I wanted to find the biaxial strain in the (001) plane at which VCoSi (half-Heusler) has a mean nearest-neighbour distance of 2.3316 Å (tolerance 0.0020 Å), so I ran VASP 6.6.1 with PBEsol at several settings. Of all the settings, only 0, +1, +2 and +3 % are open to me for runs.

Starting at 0 %, I got a value of 2.3217 Å.

The value so far was too low. Since stretching a crystal usually moves its atoms apart, I knew which side to go to, and the next run at +1 % gave 2.3312 Å. That falls within the tolerance, so I did not need further runs. It took two runs in all.